## Searching crystals of space group P-3m1 for a chosen band gap

The question here is which of 12 crystals of space group P-3m1 has a band gap of 0.903 eV, within 0.100 eV. The band gap is calculated one candidate at a time with r2SCAN+D3(BJ) in GPAW.

The table below lists the known mean atomic mass for each of the candidates.

```
candidate,mean atomic mass (u)
Zr2HfS6,61
K2BaS2,56
TiAs2O6F2,30
PtTeSe,134
Bi4SeS,158
ZrHfTe2Se2,114
Hf2TeSe3,120
GaInSe2,86
ZrHfS4,66
SrZn2As2,74
SiSn3Se4S4,69
ZrHf3S8,74
```

For crystals of space group P-3m1, previous calculations suggest that a higher mean atomic mass usually goes together with a smaller value of the band gap. The search made use of this trend.

The first candidate is Hf2TeSe3, and its band gap comes out as 0.000 eV. The result lies below the target, so GaInSe2 is tried next, as its mean atomic mass is lower (86 u). It gives 0.944 eV. This is within the tolerance of the target, so this crystal is the one that was looked for.